Tuning the lattice parameter a of Si4Ge4PbC (Imm2) by share of Ge replaced by Sb

Calculations with r2SCAN in the unnamed code were used to determine at which share of Ge replaced by Sb the lattice parameter a of Si4Ge4PbC (Imm2) came to 3.649 Å, within 0.010 Å. Runs were possible at 0, 5, 12.5 and 25 % and at no intermediate or further settings.

A first run was made at 25 % and gave 3.515 Å. At the outermost setting the value was too low. This left the settings on one side only, and of these 5 % was taken next. It gave 3.684 Å.

Drawing a straight line through the last two results placed the target near 9.1 %. The closest setting available was 12.5 %, and it gave 3.652 Å. The search was therefore finished, having reached 3.649 Å within the tolerance.